Calculations with PBEsol, performed in the unnamed code, are used to determine the biaxial strain in the (100) plane at which Al5Rh2Ru3 (P4/mmm) attains a volume per atom of 13.008 Å³, to within 0.030 Å³. The set of settings at which calculations were possible is limited to -2, -1, 0, +1 and +2 %.

The starting point is -2 %, for which the calculation returns 12.860 Å³.

The search has so far produced a value that is too low. As stretching a crystal usually gives it more volume, the next run is made at 0 %, which returns 13.145 Å³.

On a linear estimate from the last two points, the target should be reached at roughly -1.0 %. At -1 %, the nearest setting available, the calculation gives 12.998 Å³.

The target is thus reached within the tolerance, and the search ends here.

The runs described above are collected in the following table, in the order in which they were carried out.

```
strain (%)  volume per atom (Å³)
-2                        12.860
0                         13.145
-1                        12.998
```